Which pressure gives CaS (rock salt) a linear thermal expansion coefficient at 300 K of 12.6 ×10⁻⁶/K within 0.2 ×10⁻⁶/K? Calculations with PBEsol in Quantum ESPRESSO answer this. No settings other than 0, 1, 2, 3 and 4 GPa can be run.

A first calculation at 0 GPa returns 13.5 ×10⁻⁶/K. Too high a value from the first run, made at the outermost setting, leaves one side to search. Running 1 GPa next yields 12.5 ×10⁻⁶/K. The search ends at 1 GPa, which gives 12.5 ×10⁻⁶/K and so meets the target.